The formation energy of crystals that contain magnesium and the choice of a crystal

A formation energy of -1.20 eV/atom, within 0.09 eV/atom, is sought among 10 crystals that contain magnesium, calculating the candidates one by one with LDA in SIESTA 5.4.2. For each candidate the mean nearest-neighbour distance is known from earlier calculations and appears in the following table.

| candidate | structure | mean nearest-neighbour distance (Å) |
|---|---|---|
| K2Mg2SbAs | Imma | 2.981 |
| Li2Mg | cubic Laves | 2.850 |
| MgScTe2I | I-4m2 | 2.789 |
| MgCdS2 | P4/mmm | 2.637 |
| Mg5TeSe4 | I4/m | 2.675 |
| MgCd2F6 | P-3m1 | 2.182 |
| MgSnPb4Se4S2 | P2/m | 2.876 |
| Mg3Zn3TeSe3S2 | P31m | 2.420 |
| MgSiI2O2 | Pmm2 | 2.169 |
| MgZnSi2O6 | Cm | 1.694 |

Among crystals that contain magnesium, a larger mean nearest-neighbour distance has mostly come with a higher formation energy in earlier results, which guides the selection.

First, K2Mg2SbAs is calculated, giving -0.71 eV/atom. Since the result is too high, MgScTe2I is taken next, with its smaller mean nearest-neighbour distance of 2.789 Å. It gives -1.00 eV/atom. A linear estimate from the last two results places the target near a mean nearest-neighbour distance of 2.657 Å. The closest remaining candidate is Mg5TeSe4 (2.675 Å), which gives -1.23 eV/atom. This is the crystal in question, and no further candidates need be examined.